Calculations with HSE06@PBE in GPAW 26.7.0 were used to determine at which share of Ga replaced by Al the band gap of Ga3In3AsP5 (Cm) comes to 1.84 eV, within 0.04 eV. The calculations start from structures that had already been relaxed with PBE. Runs are available at 0, 33.3, 66.7, 83.3 and 100 % and at no other settings, which means the setting in question can only be one of these.

A first calculation at 33.3 % yields 1.44 eV. Since the value is too low and one run cannot indicate the direction, a second calculation is carried out at 66.7 %, with a result of 1.66 eV. From a straight line through the last two runs, the target should be reached at about 94 %. The next run is therefore made at 100 %, the nearest setting available, and gives 1.97 eV. Drawing a straight line through the two most recent points puts the target at roughly 86 %, and the run at 83.3 %, the nearest available setting, yields 1.82 eV. The result is within the tolerance of the target, which concludes the search.